This section identifies which of 12 crystals that contain indium has a net spin moment per atom of 0.75 μB, within 0.04 μB. The net spin moment per atom is calculated for one candidate at a time with PBE in CP2K. A relaxation with PBEsol preceded these calculations and supplied the crystal structures. Earlier calculations give the density of states near the Fermi level of each candidate, as listed in the following table.

| candidate | DOS within 0.2 eV of the Fermi level (states/eV per atom) |
|---|---|
| Mn3In2Ru3C2 (P4mm) | 0.562 |
| In2CoNi (P4/mmm) | 0.457 |
| InCo3BiS2 (R-3m) | 0.380 |
| CrInCuRu (P4mm) | 1.374 |
| CrInFeCu (P4mm) | 1.738 |
| MnInNiAu (F-43m) | 0.540 |
| InFe2Co4Si (R-3m) | 0.417 |
| ScMn2InO6 (P-3m1) | 0.149 |
| InFeMo (I4mm) | 0.725 |
| La2InRuO6 (I4/m) | 0.547 |
| InFeO3 (cubic perovskite) | 0.440 |
| CrIn2FeCu4 (R-3m) | 1.800 |

The choice of candidates rests on a trend seen in earlier results for crystals that contain indium, where a higher density of states near the Fermi level mostly comes with a smaller net spin moment per atom.

InFeO3 is taken first and gives 0.57 μB. A result below the target calls for a crystal with a lower density of states near the Fermi level. The next candidate, ScMn2InO6 (0.149 states/eV per atom), gives 0.78 μB. This crystal thus meets the target of 0.75 μB within the tolerance and ends the search after two runs.